Reaching a target density of states near the Fermi level in Sc (hcp) through the pressure

Runs with PBE in VASP 6.6.1 were used to locate the pressure at which the density of states near the Fermi level of Sc (hcp) equals 1.90 states/eV per atom to within 0.01 states/eV per atom. The set of possible settings is fixed: 0, 1.5, 3 and 4.5 GPa.

A first calculation at 0 GPa returns 2.00 states/eV per atom.

The first result, taken at the outermost setting, exceeded the target. The search can only move one way from there, so 3 GPa followed, giving 1.90 states/eV per atom. That meets the target within the tolerance, and the search ends there.